Setting the strain along [010] under uniaxial stress for a target mean nearest-neighbour distance in NaHO (Cmcm)

Calculations with PBE in GPAW 26.7.0 are used to find the strain along [010] under uniaxial stress at which the mean nearest-neighbour distance of NaHO (Cmcm) comes to 1.4216 Å, within 0.0005 Å. The available runs cover -4.5, -3, -1.5 and 0 % and nothing in between.

A first run at 0 % returns 1.4254 Å. The value so far is too high. Since stretching a crystal usually moves its atoms apart, the next setting to try is −1.5 %, which gives 1.4232 Å. Drawing a straight line through the last two points puts the target near −2.6 %. The closest setting we can use is −3 %, and it yields 1.4205 Å. None of the settings works. The target of 1.4216 Å lies between the values from −3 % and −1.5 %, adjacent settings that both fall outside the tolerance. Of these, −3 % is closer, with 1.4205 Å. Interpolating linearly, the target corresponds to about −2.4 %.